### Fermi velocity of Pb3C (P-4m2) as a function of biaxial strain in the (001) plane

The biaxial strain in the (001) plane at which the Fermi velocity of Pb3C (P-4m2) reaches 6.501 ×10⁵ m/s, within 0.010 ×10⁵ m/s, is sought by calculations with PBEsol in VASP. The available settings are limited to 0, +1, +2 and +3 %.

A value of 6.569 ×10⁵ m/s results from the initial run at 0 %. +2 % was chosen next and gave 6.473 ×10⁵ m/s. It was selected because the first run, made at an extreme setting, gave a value that was too high, which leaves only the settings on one side. A straight-line estimate through the last two points gives about +1.4 %. The nearest available setting is +1 %, and it yields 6.527 ×10⁵ m/s. Neither +1 % nor +2 % gives a result within the tolerance, although the target of 6.501 ×10⁵ m/s lies between them and no setting exists between the two. The best of them is +1 %, at 6.527 ×10⁵ m/s. A straight line between their results meets 6.501 ×10⁵ m/s at about +1.5 %.